This section asks what biaxial strain in the (0001) plane brings the in-plane stress of Ge3I4Br2 (P-3m1) to 0.37 GPa. A tolerance of 0.09 GPa applies, and the calculations use optB88-vdW in CP2K 2026.2. Calculations are available only at -2, -1, +1 and +2 %.

The search begins at -2 %, which yields -0.98 GPa. The value so far is too low. It is known that more stretching needs more tensile stress. The next run therefore uses +1 %, which gives 0.42 GPa. This lies within the tolerance of the target, and the search ends.